### Searching crystals that contain silicon for a target density of states near the Fermi level

Using PBEsol in GPAW, we look through 15 crystals that contain silicon one by one for a density of states near the Fermi level of 0.800 states/eV per atom, within 0.030 states/eV per atom.

We already have the volumes per atom of all the candidates from earlier work:

| candidate | volume per atom (Å³) |
|---|---|
| CoRuSi (half-Heusler) | 13.453 |
| HfNb3Si4 (Pmmm) | 15.834 |
| ZrNiSiGe (Pm) | 15.399 |
| CuAu3Si4 (P2/m) | 16.846 |
| NbSiC2 (R3m) | 12.129 |
| HfVSiC (R3m) | 13.365 |
| Ti2NiWSi4 (Pm) | 13.700 |
| AlFe2Si (Heusler) | 10.817 |
| Fe2NiSi (F-43m) | 10.893 |
| SiSn3 (P3m1) | 30.573 |
| NiSi2 (CdI2 type) | 12.461 |
| Ti2SiSn (P-6m2) | 17.106 |
| SiGe3Sn2 (P3m1) | 26.048 |
| CdCuSi (Fmmm) | 15.697 |
| LuAgSi (P-62m) | 18.351 |

Among crystals that contain silicon, a larger volume per atom has mostly gone with a lower density of states near the Fermi level in earlier results. We use this to choose the next candidate.

1. A first calculation, for CuAu3Si4, yields a density of states near the Fermi level of 0.343 states/eV per atom.
2. Since the value is too low, a crystal with a smaller volume per atom comes next. That is AlFe2Si, at 10.817 Å³, and it yields 0.776 states/eV per atom.

This crystal is the one sought, which ends the search after two runs.